## Screening germanium-doped crystals for a target maximum gap near the Fermi level

Sought here is a crystal among 10 germanium-doped crystals with a maximum gap near the Fermi level of 5.3 eV, within 0.2 eV. Values come from PBEsol in Quantum ESPRESSO, one candidate at a time. Earlier calculations give the distance to the site's neighbours of each candidate:

| candidate | crystal structure | defect | mean distance to neighbours (Å) |
|---|---|---|---|
| AlPO4 | I-4 | Ge-doped, cell of 30 atoms | 1.74 |
| SiO2 | Fddd | Ge-doped, cell of 36 atoms | 1.73 |
| GaBP2 | P3m1 | Ge-doped, cell of 36 atoms | 2.28 |
| AlBPN | P3m1 | Ge-doped, cell of 36 atoms | 1.94 |
| Al3NO3 | R-3m | Ge-doped, cell of 28 atoms | 2.26 |
| RuSi | P2_13 | Ge-doped, cell of 32 atoms | 2.73 |
| Al2AsP | R3m | Ge-doped, +0.5% biaxial strain in the (0001) plane, cell of 28 atoms | 2.45 |
| BPS4 | I-4 | Ge-doped, cell of 30 atoms | 2.37 |
| AlGaO3 | R3c | Ge-doped, cell of 40 atoms | 2.03 |
| Zn2SiO4 | I-42d | Ge-doped, cell of 28 atoms | 1.76 |

Earlier results for germanium-doped crystals show that those with a larger distance to the site's neighbours mostly have a smaller maximum gap near the Fermi level. This guides the choice. The first candidate is Ge-doped Zn2SiO4, and its maximum gap near the Fermi level comes out as 2.5 eV. Since the result falls short of the target, Ge-doped SiO2 follows, with a smaller distance to the site's neighbours of 1.73 Å, and yields 5.2 eV. This is the crystal that was looked for. It meets 5.3 eV, and the search needed two runs.